We want to find the isotropic strain at which the shortest interatomic distance of LaP (CsCl type) reaches 3.193 Å, within 0.010 Å. To answer this, we run calculations with PBE in the unnamed code. The calculations are possible at -3.52, 0, +1.42, +2.59 and +2.92 % and at no other setting.

The first run, at 0 %, gives 3.153 Å. So far the result is too low. We know that stretching the lattice lengthens the bonds. This points to +1.42 %, which yields 3.198 Å. This lies within the tolerance of the target, so the search ends after two runs. By interpolation between the runs, the value of exactly 3.193 Å corresponds to about +1.262 %.